Finding the biaxial strain in the (0001) plane that gives CoNi4Si10 (R-3m) its target mean nearest-neighbour distance

The question for CoNi4Si10 (R-3m) is at which biaxial strain in the (0001) plane its mean nearest-neighbour distance reaches 2.306 Å, within 0.001 Å. We answer it with PET-OMat-S calculations in UPET. We can run the calculations at -2.4, -1.2, 0, +1.2 and +2.4 % and at no other settings.

Our first run is at +1.2 %. It comes out at 2.327 Å. So far the result is too high. We know that stretching a crystal usually moves its atoms apart, so that points to -1.2 % as the next setting. It gives 2.314 Å. The straight line through the two most recent runs hits the target around -2.7 %. At -2.4 %, the nearest available setting, we get 2.306 Å. Good enough: it is inside the tolerance band around 2.306 Å, so no further runs are needed.

To keep things easy to follow, all runs so far are collected below in the order they were done.

| strain (%) | mean nearest-neighbour distance (Å) |
|---|---|
| 1.2 | 2.327 |
| -1.2 | 2.314 |
| -2.4 | 2.306 |